Among 15 crystals of space group P3m1, we look for one that reaches a maximum zone-centre phonon frequency without LO shift of 386 cm⁻¹, within 30 cm⁻¹, calculating each candidate with SevenNet-l3i5 in SevenNet 0.13.0. The table below lists the volume per atom of every candidate, taken from earlier calculations.

| candidate | volume per atom (Å³) |
|---|---|
| Al3Ni2Cu3Pd4 | 13.39 |
| CuSbTeSe | 27.09 |
| Cd4SiGeO8 | 14.19 |
| Mn2Zn2Te3Se | 23.23 |
| Cd2HgSeS2 | 27.74 |
| YScBi2O6 | 14.20 |
| ZnSnN2 | 14.12 |
| Si5SnC6 | 11.43 |
| Fe3Co10Pt | 11.14 |
| ZrSi7C8 | 11.23 |
| TaNbMo2P4 | 15.38 |
| Si2Sn3C3 | 16.80 |
| Zn5HgTe6 | 30.69 |
| Nb3Al2W3C4 | 13.17 |
| HfMoC | 14.32 |

Earlier results for crystals of space group P3m1 guide the search. In these crystals, the maximum zone-centre phonon frequency without LO shift is mostly lower when the volume per atom is larger.

A first calculation for YScBi2O6 yields 514 cm⁻¹. A larger volume per atom should bring the value down, so we try TaNbMo2P4 (15.38 Å³) and find 390 cm⁻¹. So the search ends here, with the crystal it looks for.